The goal is a band gap of 4.19 eV for RbBr (rock salt), within 0.01 eV. We change the biaxial strain in the plane normal to [001] and calculate the band gap with PBE, using the unnamed code. The available settings are 0, +0.5, +2 and +3 %. No other values can be used.

Run 1 is at +2 %. We get 4.10 eV.

Too low. With only one run, the direction is unknown. So we try 0 % next and get 4.19 eV. This lies within the tolerance. The search took two runs.